### Finding the biaxial strain in the (0001) plane that gives Al2Ga5InSe8 (P3m1) a target effective electron mass

We search for the biaxial strain in the (0001) plane that brings the effective electron mass of Al2Ga5InSe8 (P3m1) to 0.11 mₑ within 0.01 mₑ, using PBE+D3(BJ) in VASP 6.6.1. Runs are available at -3, -1.5, 0, +1.5 and +3 % and at no other setting.

At 0 %, the first calculation yields 0.13 mₑ. The result is too high. One point does not fix the direction, so we test −1.5 %, which yields 0.47 mₑ. Since the result moves away from the target, we turn to the other side and run at +3 %, which gives 0.08 mₑ. The target lies between the results at 0 % and +3 %, so we run at +1.5 %, between them. It gives 0.11 mₑ. With this the search reaches 0.11 mₑ within the tolerance and stops.